Runs with PBE+D3(BJ) in GPAW are used to find the pressure at which WMoS4 (P-6m2) reaches a band gap of 0.481 eV. A deviation of up to 0.020 eV is accepted. Calculations are available only at 0, 2, 4 and 6 GPa.

The search starts at 0 GPa. The result is 0.792 eV. The first run used an extreme setting. Its value was too high. Only settings on one side remain. The next run uses 2 GPa. It gives 0.660 eV. The last two runs define a straight line. It meets the target at about 4.7 GPa. The next run is at 4 GPa, the nearest available setting, and gives 0.558 eV. A linear estimate gives about 5.5 GPa. The run is made at 6 GPa, as close as the settings allow. The result is 0.471 eV. This value is close enough to the target. The search is complete.